## Matching a chosen band gap among crystals that contain germanium: a worked exercise

We are given 8 crystals that contain germanium. We look for one whose band gap equals 1.2 eV to within 0.1 eV. Each candidate is calculated separately with PW91 in GPAW. All crystal structures had been optimized with r2SCAN before the calculations.

The following table lists the mean atomic mass of each candidate, which is known beforehand.

```
candidate,mean atomic mass (u)
ZrSiGeSnO8 (Pmmm),37
Ge2Sn2Te3Se (Cm),106
ScCdGe (P6_3mc),77
Ru2Ge3 (P-4c2),84
ZnAg2GeS4 (I-42m),60
MgGeN2 (Pna2_1),31
GeSnCO (P3m1),55
Zn4SiGeSn2N8 (P1),44
```

Among crystals that contain germanium, a higher mean atomic mass mostly goes with a smaller band gap. This is known from earlier results. It helps us choose the next candidate.

We start with Ge2Sn2Te3Se. The calculation gives 0.2 eV. That value is too low. A lower mean atomic mass should help, so we try ScCdGe (77 u). The result is 0.0 eV. For ScCdGe, the value went the wrong way. So the mean atomic mass does not fully determine the outcome. The search goes on. We are below the target. We therefore move to a lower mean atomic mass. The candidate ZrSiGeSnO8 has 37 u and gives 1.3 eV. The result agrees with the target 1.2 eV within the tolerance. The search ends with this crystal after three runs.